Using VASP at the PBE level, we searched for the biaxial strain in the (110) plane giving HfN (rock salt) a mean nearest-neighbour distance of 2.2709 Å, within 0.0020 Å. We can carry out calculations at -1.2, 0, +1.2 and +2.4 %, and at no other settings.

We started at 0 %, which gives 2.2672 Å. The value so far is too low. Since stretching a crystal usually moves its atoms apart, the next run uses +1.2 %, which gives 2.2714 Å. That falls within the tolerance, which ends the search after two runs. An interpolation puts exactly 2.2709 Å at about +1.06 %.